# Volume per atom of SrLiN (P4_2/mmc) as a function of share of Sr replaced by Pb

At what share of Sr replaced by Pb does the volume per atom of SrLiN (P4_2/mmc) come to 17.52 Å³, to within 0.03 Å³? I looked for it with PET-OMat-S, run in UPET. At the moment the only settings I can compute are 0, 25, 50, 75 and 100 %.

At 75 %, the first result is 17.57 Å³. That lies above the target. A second run at 50 % was needed to find the direction. It gives 17.76 Å³. The result moved away from the target. The next run, at 100 % on the other side, gives 17.50 Å³. That result meets the target within the tolerance. No further runs are needed. An interpolation between the runs places exactly 17.52 Å³ near 92.9 %.